Target: a minimum direct gap of 4.929 eV, within 0.004 eV, for SrBrF (P4/nmm). Setting varied: shear strain between [001] and [110]. Method: PBEsol in VASP 6.6.1. The accessible settings are limited to 0, +1.8, +3.6 and +5.4 %.

The search starts at 0 %, which gives 5.022 eV. The opening run, at an extreme setting, gave too high a value. That leaves settings on a single side. Next is +3.6 %, with a result of 4.973 eV. The linear estimate from the last two runs is about +6.8 %. The closest setting available is +5.4 %, which gives 4.932 eV. That result meets the target of 4.929 eV within the tolerance. The search stops after three runs.